At which share of Pb replaced by Sn does the volume per atom of ZnCdPb3Se5 (Cm) come to 27.0 Å³, within 0.1 Å³? We settle this by calculations with PET-OMat-S in UPET. Calculations are available only at the following settings: 0, 33.3, 66.7 and 100 %.

A first calculation at 100 % yields 26.1 Å³.

The opening run was placed at the edge of the range of settings. Its result fell short of the target, which leaves only the settings on one side to explore. Moving to 33.3 % gives 27.0 Å³.

That is close enough to the target of 27.0 Å³, and the search stops.